Candidate selection for a required elastic constant C11 among crystals of three elements

The task is to find which of 12 crystals of three elements has an elastic constant C11 of 195.5 GPa, to within 10.0 GPa. The elastic constant C11 is calculated for one candidate at a time with N12 in VASP. For each candidate, the volume per atom from previous calculations is tabulated below.

| candidate | structure | volume per atom (Å³) |
|---|---|---|
| BaTiO3 | cubic perovskite | 12.466 |
| BeCu3S4 | P-43m | 16.139 |
| LiGaSe2 | I-42d | 23.078 |
| AlAuTe2 | I-42d | 29.501 |
| BaTiO3 | R3m | 12.761 |
| LuAuO2 | P6_3/mmc | 15.530 |
| MgHgTe2 | I-42d | 34.151 |
| MgHgS2 | R-3m | 23.619 |
| BaSiO3 | cubic perovskite | 10.617 |
| BaGeO3 | cubic perovskite | 11.848 |
| MgSiO3 | R3c | 8.176 |
| Sb2SeO2 | I4/mmm | 16.356 |

The selection draws on earlier results for crystals of three elements, in which a larger volume per atom has mostly been accompanied by a lower elastic constant C11.

Starting with MgHgTe2, the elastic constant C11 comes out at 46.5 GPa.

This is below the target, so a crystal with a smaller volume per atom was chosen next: MgHgS2, whose volume per atom is 23.619 Å³. It gives 56.9 GPa.

The value falls short of the target. We therefore moved to LuAuO2, whose volume per atom is smaller at 15.530 Å³, and obtained 189.0 GPa.

That matches the target of 195.5 GPa, so this is the crystal being looked for.